**Minimum direct gap among crystals of four elements**

The target is a minimum direct gap of 2.26 eV, within 0.09 eV. The candidates are 16 crystals of four elements. They are calculated one after the other with PBE in VASP 6.6.1. The mean nearest-neighbour distance of every candidate has been calculated before. These values appear in the table.

```
candidate    structure  mean nearest-neighbour distance (Å)
Zn5BeTeS5         P3m1                                2.320
CsYZr2O6        P4/mmm                                2.231
CsSnI2Cl        P4/mmm                                3.230
LiGaAs2O7           C2                                1.763
Mg3Zn4CdTe8         Pm                                2.722
CaZrSeC           P3m1                                2.271
CaAl4PbTe8        P422                                2.765
La2ZrS2N2        P-6m2                                2.515
Mg2HfSn2O8        C2/m                                2.047
Na3Ta2NbO9       P-3m1                                2.152
YSc2AlN4           R3m                                2.236
MgZn3Te2S2        P3m1                                2.497
Y3AlInN5            Cm                                2.119
KLuSn2O6          Amm2                                2.138
ZnCd3Te3Se         R3m                                2.718
Li2Cu2SnS4       I-42m                                2.430
```

The choice is guided by earlier results. For crystals of four elements, a larger mean nearest-neighbour distance mostly means a smaller minimum direct gap. We start with Li2Cu2SnS4, which gives 0.39 eV. Below target. We move to a smaller mean nearest-neighbour distance and calculate LiGaAs2O7, at 1.763 Å. This gives 2.63 eV. The last two results, joined by a straight line, suggest a mean nearest-neighbour distance of about 1.873 Å. Next is Mg2HfSn2O8, whose mean nearest-neighbour distance of 2.047 Å comes nearest. It gives 2.30 eV. This crystal is the one we were looking for. The search ends after three runs.